This search looks for the biaxial strain in the (001) plane that brings the density of Pb2SeS (P4/mmm) to 8.303 g/cm³, within 0.020 g/cm³, using PBEsol in GPAW 26.7.0. We can run at -2.25, -1.5, -0.75 and 0 %, nothing in between.

Starting at 0 %: 8.085 g/cm³.

Stretching a crystal usually lowers its density. With the current value too low, that points to −1.5 %, which gives 8.308 g/cm³. The search ends with this run, as the result lies within the tolerance.